Task: among 10 crystals that contain selenium, identify one whose band gap is 3.384 eV to within 0.090 eV. The band gap is obtained with HSE06@PBE calculations in GPAW, one crystal at a time. The geometries used here come from relaxations with r2SCAN. Known values of mean atomic mass for the candidates:

| candidate | mean atomic mass (u) |
|---|---|
| Sn4SeSO6 (R3m) | 56.82 |
| Mg2Cd2Te3Se (Cm) | 91.90 |
| Ca3GeSe4 (Pmmm) | 63.59 |
| Rb2Li2SeS (Pmm2) | 49.31 |
| Na3BSe2S (Cc) | 38.54 |
| Zn3CdSeS3 (Amm2) | 60.46 |
| Ge2SeS (P4/nmm) | 64.07 |
| Pb2TeSe (C2/m) | 155.24 |
| Zn3SeS2 (Imm2) | 56.54 |
| MgCd7Se8 (P3m1) | 90.18 |

In earlier results for crystals that contain selenium, the mean atomic mass and band gap mostly move in opposite directions, a higher mean atomic mass going with a smaller band gap. This shapes the choice. First, Sn4SeSO6: 2.730 eV. The result is too low, so a crystal with a lower mean atomic mass comes next: Rb2Li2SeS, with a mean atomic mass of 49.31 u. It gives 3.446 eV. That matches the target within the tolerance, and the search is complete after two runs.